Exercise: matching a minimum direct gap within a set of crystals of three elements

Suppose a minimum direct gap of 6.896 eV is required, within 0.200 eV. Which of 13 crystals of three elements provides it? We calculate candidates one at a time, using VASP with G0W0@PBE. The crystal structures used here had previously been relaxed with PBE. For every candidate, the mean atomic mass is known in advance:

<table>
<tr><th>candidate</th><th>mean atomic mass (u)</th></tr>
<tr><td>Al3GaO6 (R-3)</td><td>24.67</td></tr>
<tr><td>Si2PbC3 (P3m1)</td><td>49.90</td></tr>
<tr><td>Cs2PtCl6 (Fm-3m)</td><td>74.84</td></tr>
<tr><td>TiSi5C6 (P3m1)</td><td>21.70</td></tr>
<tr><td>Na2SeO (P-6m2)</td><td>35.24</td></tr>
<tr><td>HfSn3O8 (Cmmm)</td><td>55.22</td></tr>
<tr><td>AlPO4 (I-4)</td><td>20.33</td></tr>
<tr><td>ZrSi3O8 (C222)</td><td>25.29</td></tr>
<tr><td>InBN2 (P3m1)</td><td>38.41</td></tr>
<tr><td>YAgSe2 (P3m1)</td><td>88.68</td></tr>
<tr><td>HfGeO4 (I-4m2)</td><td>52.52</td></tr>
<tr><td>TiSiO4 (F-43m)</td><td>23.32</td></tr>
<tr><td>ZrTiO4 (I-4m2)</td><td>33.85</td></tr>
</table>

Earlier results for crystals of three elements show that those with a higher mean atomic mass mostly have a smaller minimum direct gap. This guides the choice of the next candidate. For YAgSe2, the first candidate, the result is 1.651 eV. To bring the value up, the next candidate has a lower mean atomic mass: Si2PbC3 (49.90 u). It returns 1.905 eV. Too low, then. Next is AlPO4, whose mean atomic mass of 20.33 u is lower, and it yields 8.859 eV. From a linear estimate, the target corresponds to a mean atomic mass near 28.68 u. The closest remaining crystal is ZrSi3O8, at 25.29 u, and its result is 6.765 eV. With this crystal the search ends after four runs.